Using PET-OMAD-S+D3(BJ) in UPET, we look for the biaxial strain in the (11-20) plane that brings the mean nearest-neighbour distance of ZnSnO3 (R3c) to 2.000 Å, within 0.001 Å. We're limited here, because the only settings available for a run are 0, +1, +2 and +3 %.

First we try +2 %. That gives 2.003 Å. The value so far is too high, and since stretching a crystal usually moves its atoms apart, the next setting to try is 0 %, which gives 1.996 Å. A straight line through the last two runs reaches the target at about +1.1 %. The nearest setting we can use is +1 %, and it gives 2.000 Å. That is within the tolerance of the target, so the search stops here.